A minimum direct gap of 0.96 eV, to within 0.06 eV, is sought among 12 crystals that contain cobalt. One candidate at a time is calculated with r2SCAN in VASP. Prior to these calculations, all structures were relaxed using PBE. The mean atomic mass of each candidate is already known and is listed below.

| candidate | structure | mean atomic mass (u) |
|---|---|---|
| Co2PbAs2H2O10 | C2/m | 37.5 |
| La2AlCoO6 | P4/mmm | 46.0 |
| Zr2Co2BiSb | R3m | 105.2 |
| VCoSi | half-Heusler | 46.0 |
| TaMnAlCo | F-43m | 80.5 |
| CoSb3 | Im-3 | 106.1 |
| Zr2Co2SbAs | R3m | 82.8 |
| Nb2MnCoSb2 | R3m | 90.5 |
| LiCoO2 | P6_3mc | 24.5 |
| Sc2CoIrO6 | C2/m | 43.7 |
| LiCoO2 | R-3m | 24.5 |
| Zr2Co2SbP | R3m | 75.5 |

In earlier results for crystals that contain cobalt, the mean atomic mass and the minimum direct gap mostly change in opposite directions: a higher mean atomic mass is accompanied by a smaller minimum direct gap. The choice of candidates follows this trend.

The first crystal calculated is LiCoO2 (P6_3mc), with a minimum direct gap of 1.86 eV. The value exceeds the target. Next, TaMnAlCo is chosen for its higher mean atomic mass (80.5 u), and 0.52 eV is obtained. Since the result is too low, a lower mean atomic mass is required. The candidate La2AlCoO6 (46.0 u) gives 0.82 eV. Too low a value calls for a lower mean atomic mass, and Co2PbAs2H2O10, with 37.5 u, is calculated next, yielding 1.21 eV. A straight line through the last two results puts the target at a mean atomic mass of about 42.9 u. Of the candidates left, Sc2CoIrO6 comes nearest, at 43.7 u. It gives 0.95 eV. The target, 0.96 eV, is met by this crystal, which is therefore the one sought.